One by one, 13 films that contain oxygen are calculated with HSEsol in VASP 6.6.1, with the goal of finding an electron affinity of 3.89 eV within 0.10 eV. Structural relaxation had been carried out beforehand with PBEsol, and these structures were used without change.

Each candidate's band gap is known from earlier calculations. These values are shown below.

| candidate | crystal structure | film | band gap (eV) |
|---|---|---|---|
| Y2ScAlO6(11-20) | – | 8 Å, O at the surface | 5.17 |
| LaTaN2O(110) | Fmmm | 11.2 Å | 2.11 |
| LaNbSi2O8(100) | I-4m2 | 6.9 Å | 4.05 |
| Si2N2O(010) | Cmc2_1 | 11.0 Å | 4.56 |
| TiO2(100) | – | 12 Å, O at the surface | 3.15 |
| Zn3CdO4(11-20) | P3m1 | 8.2 Å | 2.41 |
| TiSiO4(010) | Cmmm | 9.5 Å | 1.94 |
| ScTaO4(010) | P2/c | 11.4 Å | 5.58 |
| Al2O3(0001) | R-3c | 10.8 Å | 6.46 |
| Ti4SeO7(100) | – | 12 Å, Se at the surface | 2.21 |
| TaInO4(001) | P2/c | 10.3 Å | 4.31 |
| SiO2(100) | rutile | 18.9 Å | 6.47 |
| CuAgO(100) | P4_322 | 4.4 Å | 1.37 |

The choice of candidates is guided by earlier results for films that contain oxygen, in which a larger band gap usually came with a smaller electron affinity.

A first calculation on Y2ScAlO6(11-20) yields 1.99 eV. That falls short of the target, which points to a smaller band gap. The next candidate is Zn3CdO4(11-20) (2.41 eV), and it yields 4.60 eV. From a linear estimate based on the last two results, the target should lie at a band gap near 3.16 eV. The nearest remaining candidate, TiO2(100) at 3.15 eV, gives 3.91 eV. This crystal is therefore the one being looked for, and the search stops.